The following question is considered: which of 10 crystals of 5 elements has a band gap of 5.101 eV, within 0.100 eV? The band gap is obtained with r2SCAN+D4 in VASP 6.6.1, one candidate after another.

From earlier calculations, the volume per atom is known for each of the candidates. The table below gives these values.

| candidate | structure | volume per atom (Å³) |
|---|---|---|
| RbCdCO3F | P-6m2 | 14.537 |
| GaSb3Te2Se2S2 | Cm | 27.560 |
| NaCdCO3F | P-6m2 | 13.012 |
| MgCdHg2Te3S | Pm | 31.913 |
| BaLaAgTeO6 | F-43m | 14.464 |
| CsCdCO3F | P-6m2 | 15.650 |
| Li4H4SeSO10 | P1 | 10.366 |
| AlGaIn2As2P2 | Pmm2 | 23.903 |
| ZnCd2HgSe2S2 | R3m | 25.462 |
| KCdCO3F | P-6m2 | 13.882 |

Among crystals of 5 elements, earlier results indicate that the band gap is mostly smaller where the volume per atom is larger. The candidates are selected with this in mind.

1. For the first candidate, NaCdCO3F, the calculation gives 2.929 eV.
2. Since the value falls short of the target, a candidate with a smaller volume per atom is chosen, namely Li4H4SeSO10 (10.366 Å³). The calculation yields 5.162 eV.

The target of 5.101 eV is met within the tolerance, and the search among the crystals ends here.